Calculations with TPSS in VASP 6.6.1 are used to identify which of 11 crystals of space group R3m that contain nitrogen reaches a mean nearest-neighbour distance of 1.6919 Å, within 0.0200 Å, by taking the candidates one at a time.

The following table gives the known mean atomic mass of each candidate.

| candidate | mean atomic mass (u) |
|---|---|
| GaInN2 | 53 |
| InAlN2 | 42 |
| InBN2 | 38 |
| B2SbN | 39 |
| AlBN2 | 16 |
| Si4GePbN8 | 36 |
| AlPN2 | 21 |
| ZrVCN | 42 |
| Si2GeN4 | 26 |
| Al3InSb3N | 72 |
| B2PN | 17 |

The choice of candidates is guided by what earlier results show for crystals of space group R3m that contain nitrogen, namely that those with a higher mean atomic mass mostly have a larger mean nearest-neighbour distance. Taking Si2GeN4 first, we obtain 1.8486 Å. Being above the target, the result points toward a lower mean atomic mass, so we calculate AlBN2 (16 u) and find 1.6489 Å. Drawing a straight line through the two latest results, we expect the target near a mean atomic mass of 18 u. The closest remaining candidate is B2PN (17 u), which yields 1.6952 Å. Because this result meets the target of 1.6919 Å within the tolerance, this crystal is the one the search was after.